## Finding a crystal with a target density among crystals that contain oxygen

We search 14 crystals that contain oxygen for a density of 7.222 g/cm³, within 0.200 g/cm³, and calculate the density for one candidate at a time with PET-MAD-S 1.6 in UPET 0.3.1. Each candidate comes with a known mean atomic mass, listed in the table below.

```
candidate  structure  mean atomic mass (u)
ZrO2        fluorite                  41.1
MgTi2O5         Cmcm                  25.0
LaV2BiO8       I-4m2                  48.1
BaZr2PbO6     P4/mmm                  62.3
YV2InO8          I-4                  36.1
Sc2AlBiO6         R3                  42.2
Sr2ZrTiO6      Fm-3m                  41.0
HfNbO4            Pc                  55.9
Ba3TiMoO8        R3m                  52.6
Ta2NbPO10       Amm2                  46.1
Li2CO3      P6_3/mcm                  12.3
CaSn2PbO6       Pmm2                  58.1
ZrWN2O2           Pc                  55.8
Mg2ZnCdO4       P3m1                  36.3
```

For crystals that contain oxygen, earlier results link a higher mean atomic mass to a higher density in most cases, and this guides the choice. We begin the search with Ta2NbPO10. Its density comes out as 5.065 g/cm³. To raise the result, we look for a crystal with a higher mean atomic mass. BaZr2PbO6, at 62.3 u, gives 7.082 g/cm³. The result falls within the tolerance, so this is the crystal the search is after.